At which pressure does the volume per atom of Pt2Si (P6_3/mmc) reach 14.30 Å³, within 0.05 Å³? Calculations with PBE in VASP answer this. Runs are available only at 0, 3, 6 and 12 GPa.

A first calculation at 0 GPa yields 15.19 Å³. It is known that pressure lowers the volume per atom. The value so far being too high, 6 GPa was chosen next and gave 14.69 Å³. A linear estimate points to roughly 10.7 GPa, so the next run is at the nearest setting, 12 GPa. It gives 14.28 Å³. This is within the tolerance. The search ends after three runs.